This search goes through 14 crystals with the spinel structure, one at a time, until one shows a formation energy of -1.562 eV/atom within 0.060 eV/atom. Method: SevenNet-l3i5 in SevenNet 0.13.0. Earlier calculations give the volume per atom of every candidate:

```
candidate	volume per atom (Å³)
Mn2ZnS4	16.8
ZnIn2O4	13.3
ZnAl2Se4	21.8
Mn2NiSe4	19.0
ZnAl2O4	9.8
LiCu2F4	11.8
ZnGa2O4	10.8
Zn2GeO4	10.8
CdRh2O4	12.7
Cd2SiO4	12.2
FeNi2S4	14.7
Lu2HgS4	24.8
Cr2FeS4	16.5
Mn2CdS4	20.3
```

For crystals with the spinel structure, earlier calculations found a higher formation energy mostly where the volume per atom is larger. The next candidate is picked on that basis. Cr2FeS4 is calculated first and gives -0.575 eV/atom. That is too high, so the next candidate should have a smaller volume per atom: ZnAl2O4, with 9.8 Å³, which gives -2.633 eV/atom. Linear estimate from the last two results: a volume per atom of about 13.3 Å³. Next is ZnIn2O4 (13.3 Å³), the closest left, with -1.520 eV/atom. That matches the target of -1.562 eV/atom within the tolerance. Search done after three runs.